# Which share of In replaced by Al gives In6As5P (Cm) the Poisson's ratio we want?

For In6As5P (Cm), which share of In replaced by Al gives a Poisson's ratio of 0.2573, within 0.0008? I find out by running PBE calculations in the unnamed plane-wave code. You can choose among 33.3, 66.7, 83.3 and 100 %, since these are the settings at which runs can be done.

Starting at 100 %, I obtain 0.2541. Because the first setting was already the last one available in its direction, a value that is too low leaves me with one side to search. I pick 83.3 % and obtain 0.2578.

This meets the target of 0.2573 within the tolerance, and the search stops. An interpolation between the runs gives about 85.6 % for exactly 0.2573.